# Picking one of the crystals that contain silver by its effective hole mass

The task is to find which of 12 crystals that contain silver has an effective hole mass of 0.15 mₑ, within 0.03 mₑ. The effective hole mass is calculated one candidate at a time with HSE06 in the unnamed code. Earlier calculations give the band gap for every candidate, listed here:

```
candidate	band gap (eV)
Al2CuAgTe4 (I-42m)	1.482
ScAgSe2 (I-42d)	2.624
Mg2GaAgSe4 (I-42m)	2.474
Al6Ag2As3PTe4 (Fmm2)	1.470
VAg3Te4 (P-43m)	1.360
CdAgAuSiS4 (I-4)	1.653
ScAgO2 (R-3m)	3.541
CdCuAgSiS4 (I-4)	2.150
GaAg2BSe2S2 (C2)	2.311
Ag2HgSnSe4 (I-42m)	0.433
Al3AgP2Te2 (P-4m2)	1.245
CuAgHgSnSe4 (I-4)	0.347
```

A helpful pattern from earlier work on crystals that contain silver is that those with a larger band gap mostly have a larger effective hole mass. We can use that to decide which candidate to try. The search begins with ScAgSe2. Its effective hole mass is 1.48 mₑ. The result is above the target. I therefore moved to a crystal with a smaller band gap, namely CuAgHgSnSe4 (0.347 eV), which gives 0.13 mₑ. This is close enough to the target of 0.15 mₑ, so the search ends here, after two runs.